Selecting one of the crystals of space group P6_3/mmc by its minimum direct gap

One at a time, candidates from 15 crystals of space group P6_3/mmc are calculated with PBEsol in the unnamed plane-wave code, until one shows a minimum direct gap of 2.297 eV within 0.100 eV. The candidates and their formation energy, as found in earlier calculations, are as follows.

```json
[
  {"candidate": "MgO", "formation energy (eV/atom)": -2.7036},
  {"candidate": "LiLaO2", "formation energy (eV/atom)": -2.7540},
  {"candidate": "Rb3W2Cl9", "formation energy (eV/atom)": -1.4062},
  {"candidate": "GaInO3", "formation energy (eV/atom)": -1.7933},
  {"candidate": "Sr3BPO3", "formation energy (eV/atom)": -2.3878},
  {"candidate": "LiYO2", "formation energy (eV/atom)": -2.8882},
  {"candidate": "LiAlS2", "formation energy (eV/atom)": -1.0971},
  {"candidate": "MgMoN2", "formation energy (eV/atom)": -1.0420},
  {"candidate": "BaSnS3", "formation energy (eV/atom)": -1.0969},
  {"candidate": "YCuO2", "formation energy (eV/atom)": -2.4130},
  {"candidate": "Zr2SN2", "formation energy (eV/atom)": -1.8419},
  {"candidate": "SrO", "formation energy (eV/atom)": -2.7365},
  {"candidate": "LiScO2", "formation energy (eV/atom)": -2.9012},
  {"candidate": "AlInCd2O5", "formation energy (eV/atom)": -1.7066},
  {"candidate": "RbBiTe2", "formation energy (eV/atom)": -0.5968}
]
```

For crystals of space group P6_3/mmc, earlier results suggest that the minimum direct gap is mostly smaller where the formation energy is higher. The choice of candidates follows this trend.

For the first candidate, LiScO2, the result is 3.776 eV. The result is above the target. The next candidate, GaInO3, has a higher formation energy of −1.7933 eV/atom and gives 1.764 eV. Joining the last two results with a straight line points to a formation energy of roughly −2.0868 eV/atom. Of those left, Zr2SN2, at −1.8419 eV/atom, is nearest. It gives 1.575 eV. This step, to Zr2SN2, went against the rule of thumb and away from the target. The formation energy is therefore not everything, and the search continues. To bring the value up, a crystal with a lower formation energy is chosen: Sr3BPO3, at −2.3878 eV/atom. It gives 2.280 eV. That matches the target of 2.297 eV, and the search stops with this crystal.